One candidate at a time, the formation energy of 10 crystals that contain iodine is calculated with PBE+D3(BJ) in GPAW 26.7.0 until one comes to −0.7717 eV/atom, within 0.0300 eV/atom. Earlier calculations give the volume per atom of each candidate:

| candidate | volume per atom (Å³) |
|---|---|
| AuTeI (P2_1/c) | 31.8 |
| HgPbI4 (P3m1) | 38.8 |
| CdGeI4 (Pm) | 35.3 |
| VBi2SbI2 (P-6m2) | 28.5 |
| VInP2I2 (P-6m2) | 25.2 |
| Tl2Pt4Bi3I3 (Cm) | 27.7 |
| TiNbI8 (C2) | 36.1 |
| W4As3Te2I3 (Pm) | 23.0 |
| GaBiI (P-3m1) | 30.6 |
| CuI (wurtzite) | 27.0 |

In earlier results for crystals that contain iodine, the formation energy is mostly lower when the volume per atom is larger. This is used to choose the next candidate. For VInP2I2, the first candidate, the formation energy comes out as −0.2873 eV/atom. This is too high, so the next candidate has a larger volume per atom: AuTeI, with 31.8 Å³. It gives −0.2237 eV/atom. With AuTeI, the result went the wrong way, so the volume per atom is not all that counts. The search goes on from here. To bring the value down, HgPbI4 is taken next, with a larger volume per atom of 38.8 Å³. It gives −0.7524 eV/atom. The target value −0.7717 eV/atom is met by this crystal, and the search stops.